# Choosing the share of Se replaced by S that gives ZrHfSnSe6 (single layer) a wanted lattice parameter b

We want the share of Se replaced by S at which ZrHfSnSe6 (single layer) has a lattice parameter b of 19.6173 Å, give or take 0.0200 Å. To find it we run PBEsol calculations with VASP. Keep in mind, though, that runs are possible at 0, 16.7, 66.7, 83.3 and 100 % and nowhere in between.

The first run is at 83.3 %, and it comes out at 19.0686 Å.

We're too low, and we need a second point to see the trend, so we run at 100 %. The result is 18.9558 Å.

A straight line through the last two runs reaches the target at about 2 %. The nearest setting we can use is 0 %, and it gives 19.6590 Å.

The target is somewhere between 0 % and 83.3 %. We pick 66.7 %, which lies between them, and that gives 19.2148 Å.

The results at 0 % and 66.7 % bracket the target. Running at 16.7 %, between the two, gives 19.5809 Å.

No available setting reaches the target. Between 0 % and 16.7 %, which are neighbours, the results straddle 19.6173 Å without either landing within the tolerance. The closer result belongs to 16.7 %, at 19.5809 Å, and if we draw a straight line between the two points, the target falls at about 9 %.

Here are all of those runs again, listed in the order we did them.

| share replaced (%) | b (Å) |
|---|---|
| 83.3 | 19.0686 |
| 100 | 18.9558 |
| 0 | 19.6590 |
| 66.7 | 19.2148 |
| 16.7 | 19.5809 |